A search among crystals of space group P3m1 that contain selenium for a given formation energy

A formation energy of −0.319 eV/atom, within 0.030 eV/atom, is to be found among 12 crystals of space group P3m1 that contain selenium. Calculations with LDA in SIESTA 5.4.2 are carried out for one candidate at a time.

Values of the mean atomic mass, known beforehand for every candidate, are collected in the following table.

```
candidate   mean atomic mass (u)
BePbSeS                     81.8
NbMoSeS3                    60.7
TaReSe2S2                   98.2
Pt2TeSe3                   125.8
Zn6TeSe5                    76.2
GeSnSe2S2                   68.9
Ga4Te2SeS                   80.6
ZrTiSe2S2                   60.2
WMo3Te7Se                  120.3
TiW3Te3Se5                 114.8
TiReSeS3                    68.2
ZnCdSe2                     83.9
```

For crystals of space group P3m1 that contain selenium, a higher mean atomic mass has mostly been found to go with a higher formation energy in earlier results, and the choice of the next candidate is guided accordingly.

A value of −1.477 eV/atom results for ZrTiSe2S2, the first candidate. The value is too low. The next candidate is therefore Pt2TeSe3, whose mean atomic mass is higher, at 125.8 u, and for which −0.317 eV/atom is obtained. This crystal meets the target of −0.319 eV/atom within the tolerance and is thus the one that was sought. The search required two runs.